I looked for a crystal among 11 films that contain boron with an electron affinity of 2.2 eV, within 0.1 eV, calculating the electron affinity for one candidate at a time with r2SCAN in VASP 6.6.1. The crystal structures had been relaxed with PBEsol before these calculations.

The table below gives the band gap of every candidate, taken from earlier calculations.

```json
[
  {"candidate": "B2SbAs(11-20)", "crystal structure": "R3m", "film": "8.9 Å", "band gap (eV)": 0.46},
  {"candidate": "Al5B2N7(110)", "crystal structure": "–", "film": "11 Å, B at the surface", "band gap (eV)": 1.74},
  {"candidate": "AlInB2Sb4(010)", "crystal structure": "Cm", "film": "8.1 Å", "band gap (eV)": 0.48},
  {"candidate": "AlBAsN(010)", "crystal structure": "Cm", "film": "5.3 Å", "band gap (eV)": 1.70},
  {"candidate": "AlB2PN2(100)", "crystal structure": "Imm2", "film": "5.3 Å", "band gap (eV)": 0.58},
  {"candidate": "InBP2(11-20)", "crystal structure": "R3m", "film": "7.3 Å", "band gap (eV)": 0.75},
  {"candidate": "B4PN3(11-20)", "crystal structure": "P3m1", "film": "6.7 Å", "band gap (eV)": 1.29},
  {"candidate": "AlBN2(11-20)", "crystal structure": "R3m", "film": "8.5 Å", "band gap (eV)": 2.96},
  {"candidate": "La3B3S2O7(010)", "crystal structure": "–", "film": "8 Å, S at the surface", "band gap (eV)": 2.30},
  {"candidate": "B6As(10-11)", "crystal structure": "R-3m", "film": "9.7 Å", "band gap (eV)": 0.32},
  {"candidate": "BAs(110)", "crystal structure": "–", "film": "14 Å, As at the surface", "band gap (eV)": 0.55}
]
```

I picked the next candidate using a trend seen in earlier results for films that contain boron, where those with a larger band gap mostly have a smaller electron affinity.

For the first candidate, B4PN3(11-20), the calculation gives 3.5 eV.

Because this is too high, I picked La3B3S2O7(010) next, with a larger band gap (2.30 eV). The calculation yields 3.3 eV.

The value is above the target. Moving to a larger band gap, I calculated AlBN2(11-20), whose band gap is 2.96 eV, and found 2.2 eV.

With this result, the crystal meets the target value 2.2 eV, and no further candidates were needed.